Among 12 crystals of four elements, one with a density of 5.749 g/cm³, within 0.100 g/cm³, was sought. Candidates were calculated one after another with rev-vdW-DF2, using VASP.

The following table gives the known mean atomic mass of each candidate.

| candidate | structure | mean atomic mass (u) |
|---|---|---|
| AlIrSb2O6 | Pmm2 | 55.9 |
| GeSnSe2S2 | P1 | 68.9 |
| TaMoTe2S2 | P-6m2 | 99.4 |
| NbPtSe2S2 | P-6m2 | 85.0 |
| InAuAsCl | P3m1 | 105.5 |
| InGe2BiS5 | P3m1 | 69.9 |
| Hf2Si3Sn2C3 | R3m | 71.5 |
| VCrTe2Se2 | P-6m2 | 86.0 |
| TaPtTe2S2 | P2/m | 115.9 |
| ZrHfMo4O16 | C2/m | 41.3 |
| CdGe2SnO4 | I4mm | 55.0 |
| TaMo2Te4Se2 | P3m1 | 115.7 |

The choice of candidates followed earlier results for crystals of four elements, in which a higher mean atomic mass mostly came with a higher density.

First, Hf2Si3Sn2C3 was taken, giving a density of 7.180 g/cm³.

Since the value exceeded the target, the next candidate was ZrHfMo4O16, with a lower mean atomic mass of 41.3 u. Its result was 4.590 g/cm³.

A linear estimate from the last two results placed the target near a mean atomic mass of 54.8 u. The closest candidate left was CdGe2SnO4, with 55.0 u, which gave 5.806 g/cm³.

This was the crystal sought, and the search ended after three runs.